**Finding the thickness of a film with (001) faces that sets the work function of Rh (fcc)**

For Rh (fcc), the thickness of a film with (001) faces is varied until the work function lies within 0.005 eV of 5.286 eV. The work function at each setting is calculated with PBEsol in GPAW. Runs are available only at 3.8, 9.5, 15.2 and 20.9 Å.

Run 1 at 9.5 Å: 5.212 eV. Too low, but one run gives no direction. A second run at 20.9 Å yields 5.183 eV.

The last step went the wrong way, so the next run is on the other side, at 3.8 Å. It gives 5.289 eV. The search is complete after three runs, since this value is within the tolerance.